The task was to set the thickness of a film with (001) faces so that Ti2NbCN2 (Immm) had a work function of 3.27 eV, within 0.01 eV. Calculations with PBEsol in Quantum ESPRESSO answered it. We could run the calculations at 4.6, 9.1, 13.7 and 18.3 Å and at no other settings.

The search began at 4.6 Å, which gave 3.14 eV.

The first run had used the setting at one end of the range. Its result was too low. Only settings on one side were left. The next was 13.7 Å. It gave 3.28 eV. That fell within the tolerance. No further run was needed.